The question is at which strain along [001] under uniaxial stress the mean nearest-neighbour distance of Mn2FeGe (Ama2) reaches 2.4321 Å. A tolerance of 0.0030 Å is allowed. Calculations with SevenNet-0 in SevenNet 0.13.0 answer it. We can run the calculation at -4.5, -3, -1.5 and 0 %, and at no other setting.

First run: at -3 %, the value is 2.4226 Å.

The value so far is too low. We know that stretching a crystal usually moves its atoms apart. The next setting is therefore -1.5 %. It gives 2.4341 Å.

This is within tolerance. The answer is -1.5 %, where the value is 2.4341 Å. The search used two runs.